# Computational search for a given minimum optical phonon frequency in crystals of space group I-4m2

Among 15 crystals of space group I-4m2, one with a minimum optical phonon frequency of 109 cm⁻¹, within 4 cm⁻¹, is sought. The minimum optical phonon frequency is calculated for one candidate at a time at the SevenNet-l3i5 level with SevenNet 0.13.0.

Values of the bulk modulus from earlier calculations are given below for all candidates.

| candidate | bulk modulus (GPa) |
|---|---|
| GdFeCoGe2 | 120.74 |
| Zn5Te4Se | 47.81 |
| VCoB2 | 255.08 |
| HfNbO4 | 174.94 |
| GdNiRuSi2 | 138.23 |
| HfCoNiSi2 | 199.78 |
| Al2GaSbAs2 | 58.94 |
| CoNiPt2 | 236.43 |
| Zr2HfTiN4 | 258.95 |
| MgCd2Se2S | 47.62 |
| HfSi2SnO8 | 201.09 |
| YSc2Ga2N5 | 147.80 |
| Al5In2P7 | 72.05 |
| MgHg2Te2Se | 36.20 |
| ScTaSi2O8 | 229.89 |

Earlier results for crystals of space group I-4m2 show that a higher bulk modulus mostly goes with a higher minimum optical phonon frequency, and this trend is used to guide the choice of candidates. A value of 42 cm⁻¹ is obtained for Zn5Te4Se, the first candidate. A higher bulk modulus is sought next because the value is too low, and HfCoNiSi2, with a bulk modulus of 199.78 GPa, gives 106 cm⁻¹. The search ends with HfCoNiSi2, whose value of 106 cm⁻¹ lies within the tolerance. Two runs were performed in total.